The electron affinity of 10 films with (001) faces is calculated one candidate at a time, with r2SCAN in VASP, until one reaches 4.7 eV within 0.1 eV. Earlier calculations give the band gap for each candidate, as follows.

| candidate | crystal structure | film | band gap (eV) |
|---|---|---|---|
| Si(001) | diamond | 4.1 Å, H-capped | 2.52 |
| Sc2AlN3(001) | I4/mmm | 19.6 Å | 0.53 |
| NaMgF3(001) | Pnma | 5.3 Å | 6.55 |
| BaBr2(001) | Pnma | 19.7 Å | 4.93 |
| GeO2(001) | rutile | 7.2 Å | 1.19 |
| AuTeI(001) | P2_1/c | 7.1 Å | 1.55 |
| MgGeO2(001) | Pnma | 15.1 Å | 1.81 |
| RuS2(001) | Pnnm | 19.8 Å | 0.30 |
| YWN3(001) | C2/c | 5.8 Å | 2.01 |
| MgHf2O5(001) | Cmcm | 10.4 Å | 4.17 |

The choice is guided by earlier results for films with (001) faces: a larger band gap usually comes with a smaller electron affinity. The search starts with MgGeO2(001), which gives 3.6 eV. The result lies below the target, so RuS2(001) is tried next, as its band gap is smaller (0.30 eV). It gives 4.7 eV. That is close enough to the target, and this crystal is the one looked for.